### SrCaZr2O6 (Imm2): the pressure required for a given lattice parameter c

The pressure at which the lattice parameter c of SrCaZr2O6 (Imm2) reaches 5.716 Å, within 0.006 Å, was determined by calculations with rigid-ion Morse in LAMMPS 22 Jul 2025. Calculations are restricted to the settings 0, 5, 10, 15 and 20 GPa, and no others can be run.

A value of 5.755 Å was obtained from the first run, at 0 GPa. Because the result so far was too high and pressure usually shortens the lattice parameters, 10 GPa was chosen next. It gave 5.682 Å.

From a straight line through the last two runs, the target is expected at about 5.3 GPa. The closest available setting is 5 GPa, and it gave 5.715 Å. With this result the target of 5.716 Å is reached within the tolerance, and the search was ended after three runs.